Which of 10 films with (10-10) faces reaches a surface energy of 0.83 J/m², within 0.08 J/m²? To answer this, I computed the surface energy of one candidate at a time with PBEsol in Quantum ESPRESSO 7.5.

Table 1 lists the mean nearest-neighbour distance of each candidate, taken from earlier calculations.

```
candidate,crystal structure,film,mean nearest-neighbour distance (Å)
CuAuSn2(10-10),P-3m1,11.0 Å,2.6423
TaNbN2(10-10),P-3m1,5.0 Å,2.1035
Ti3CN2(10-10),P-3m1,7.8 Å,1.9710
Cs3BrCl2(10-10),P-3m1,8.6 Å,3.2203
AlN(10-10),wurtzite,16.2 Å,1.8583
Li3N(10-10),P6/mmm,12.5 Å,2.0027
TaW2N3(10-10),P-62m,8.6 Å,2.1134
Co2NiSi6(10-10),P-3m1,6.5 Å,2.2635
Al6SbAs3P2(10-10),P31m,12.0 Å,2.3979
CsZrBr3(10-10),P6_3/mmc,20.7 Å,2.9294
```

Within films with (10-10) faces, earlier calculations show that the surface energy mostly moves against the mean nearest-neighbour distance, such that a larger mean nearest-neighbour distance means a lower surface energy. The search followed this trend.

I began with Cs3BrCl2(10-10) and found a surface energy of 0.27 J/m². The value falls short of the target. I therefore chose a candidate with a smaller mean nearest-neighbour distance, namely CsZrBr3(10-10) (2.9294 Å), and obtained 0.10 J/m². For CsZrBr3(10-10) the value moved away from the target rather than toward it. The mean nearest-neighbour distance therefore does not account for everything, but I kept using it as a guide. With the result too low, I selected CuAuSn2(10-10), which has a smaller mean nearest-neighbour distance of 2.6423 Å. It yielded 0.84 J/m². This crystal is therefore the one I was looking for.